# A search through crystals that contain nitrogen for a given shear modulus

Which of 12 crystals that contain nitrogen has a shear modulus of 89 GPa, within 4 GPa? We calculate the shear modulus for one candidate at a time. Each run uses PET-MAD-S 1.6 in UPET.

For each candidate, the formation energy is already known from previous calculations. The table collects them.

```
candidate     structure  formation energy (eV/atom)
YSc2InN4            R3m                     -1.5702
YScGaN3            P3m1                     -1.3973
ZrHfTi2N2            Pm                     -1.4000
Zr2TaNbN4         P-6m2                     -1.6512
TaWCN               R3m                     -0.4402
Al3GaB2N6          P31m                     -1.1671
Ti5C2N3            C2/m                     -1.6586
ScInN2             P2/m                     -1.0677
In4AgAu3I4N4         C2                      0.0974
Ba2Hf2H3N3        P-4m2                     -1.1139
YSc5N6             P2/m                     -2.1525
In3BN4            P-43m                     -0.1048
```

We know something about crystals that contain nitrogen from earlier results. When their formation energy rises, their shear modulus mostly falls. So a candidate with a higher formation energy likely has a lower shear modulus.

The first candidate is In4AgAu3I4N4. Its shear modulus comes out as 15 GPa. This is too low. So we pick a crystal with a lower formation energy: ScInN2, with -1.0677 eV/atom. It gives 117 GPa. The last result is too high. We therefore try TaWCN, whose formation energy of -0.4402 eV/atom is higher. This gives 92 GPa. This crystal meets the tolerance. The search ends after three runs.